The question here is which strain along [1-100] under uniaxial stress brings the density of W3MoSe6S2 (P3m1) to 8.931 g/cm³, within 0.010 g/cm³. We answer it with GFN1-xTB calculations in tblite 0.8.0. Results can be obtained for -3, -2, -1 and 0 % and nothing in between.

To begin with, a run at 0 % gives 8.868 g/cm³. Physics gives a clear hint here, since stretching a crystal usually lowers its density. As the value so far is too low, the next step is −1 %, which yields 8.938 g/cm³. This is close enough to the target of 8.931 g/cm³, and the search stops.